# Ionisation energy as a selection criterion within films that contain phosphorus

The aim is to find, among 12 films that contain phosphorus, a crystal whose ionisation energy is 5.984 eV to within 0.090 eV. The ionisation energy was computed with HSE06 in the unnamed code, one candidate at a time. All structures were taken from an earlier relaxation with r2SCAN. The table below gives the band gap for each candidate, as obtained in earlier calculations.

| candidate | crystal structure | film | band gap (eV) |
|---|---|---|---|
| Al3GaP2N2(11-20) | P3m1 | 5.2 Å | 2.21 |
| Ga2In3As3P2(11-20) | R3m | 8.2 Å | 1.81 |
| Sc2BiP(11-20) | P6_3/mmc | 3.8 Å | 1.40 |
| RuPSe(010) | P2_1/c | 11.8 Å | 0.44 |
| AlInP2(11-20) | R3m | 6.0 Å | 1.35 |
| AlP(10-10) | wurtzite | 13.4 Å | 2.48 |
| SrCaCu2P2(11-20) | P-3m1 | 8.0 Å | 1.34 |
| GaIn3P4(010) | Cm | 10.2 Å | 1.73 |
| In6SbAs2P3(10-10) | P31m | 13.0 Å | 1.45 |
| CsCd4P3(11-20) | R-3m | 10.9 Å | 0.80 |
| Ba2Sr2P2O(100) | I4/mmm | 9.6 Å | 1.11 |
| RhP2(100) | P2_1/c | 10.6 Å | 0.32 |

In earlier results for films that contain phosphorus, the band gap and the ionisation energy mostly rise together, so that a larger band gap goes with a higher ionisation energy. We use this to pick candidates. For the first candidate, Sc2BiP(11-20), the calculation yields an ionisation energy of 5.838 eV. The result falls short of the target, which points to a crystal with a larger band gap. For GaIn3P4(010), with 1.73 eV, the value is 5.639 eV. Here the rule of thumb does not hold: GaIn3P4(010) moves the result away from the target. Other factors besides the band gap evidently matter, and the search continues. Since the result is too low, we moved to a larger band gap and calculated Ga2In3As3P2(11-20) (1.81 eV), obtaining 5.459 eV. For Ga2In3As3P2(11-20), the value moved away from the target instead of toward it. Clearly the band gap is not the only factor, but the search goes on. Since the result is too low, we moved to a larger band gap and calculated Al3GaP2N2(11-20) (2.21 eV), obtaining 5.908 eV. That matches the target of 5.984 eV, so this is the crystal sought, found after four runs.